## Search among crystals of space group I4mm that contain oxygen for a given mean nearest-neighbour distance

This experiment searches 10 crystals of space group I4mm that contain oxygen for a mean nearest-neighbour distance of 2.4290 Å, with a tolerance of 0.0300 Å. The mean nearest-neighbour distance of each candidate is obtained separately with vdW-DF-cx in SIESTA.

The candidates with their known mean atomic mass are as follows.

\begin{tabular}{lr}
\hline
candidate & mean atomic mass (u) \\
\hline
La3YI4O4 & 89.8 \\
ZrSnPb2O6 & 72.0 \\
InBiSeO2 & 87.0 \\
InBiSO2 & 77.6 \\
WSnO5 & 54.6 \\
LaY3I4O4 & 81.4 \\
ZrTiPb2O6 & 64.9 \\
HfWO5 & 63.2 \\
KLaIrO4 & 62.0 \\
NbWO5 & 51.0 \\
\hline
\end{tabular}

The choice is guided by earlier results for crystals of space group I4mm that contain oxygen: in most of them, a higher mean atomic mass is accompanied by a larger mean nearest-neighbour distance.

First to be calculated is NbWO5, with 1.8718 Å. Too low. Moving to a higher mean atomic mass, the search takes InBiSO2, whose mean atomic mass is 77.6 u, and obtains 2.4017 Å. This is the crystal that was sought, and the search ends.